Aim: find the pressure at which the lattice parameter a of W6Mo (C2/m) reaches 17.9579 Å, within 0.0300 Å. Calculations with PET-MAD-S 1.6 in UPET answer this. The available settings are 0, 3, 6 and 12 GPa. No other setting can be run.

At 0 GPa, the first run gives 18.1951 Å. The value is too high. We know that pressure usually shortens the lattice parameters. So we move to 3 GPa. The result is 18.1170 Å. Drawing a straight line through the last two results points to about 9.1 GPa. The next run is at 12 GPa, the nearest possible. It gives 17.9047 Å. The target lies between the results at 3 GPa and 12 GPa. The next run is at 6 GPa, between them. It gives 18.0427 Å. The target 17.9579 Å falls between two neighbouring settings, 6 GPa and 12 GPa. Neither result is within the tolerance. The search stops here. The nearest result comes from 12 GPa and is 17.9047 Å. Interpolating linearly, the target would be reached at about 9.7 GPa.

The table lists all runs in the order in which they were made.

```
pressure (GPa),a (Å)
0,18.1951
3,18.1170
12,17.9047
6,18.0427
```